### Finding the pressure that gives LaScO3 (P3m1) a chosen lattice parameter c

At which pressure does the lattice parameter c of LaScO3 (P3m1) reach 5.7794 Å, within 0.0060 Å? Calculations with PBEsol in VASP answer this. Calculations are available only at the following settings: 0, 1.5, 3 and 4.5 GPa.

Our starting point is 1.5 GPa, which gives 5.7372 Å. The value so far is too low. Since pressure usually shortens the lattice parameters, the next setting should lie on the side this indicates, so we try 0 GPa. It gives 5.7799 Å. The result lies within the tolerance, so no further runs are needed. By interpolation between the runs, we can estimate that exactly 5.7794 Å is reached at about 0.02 GPa.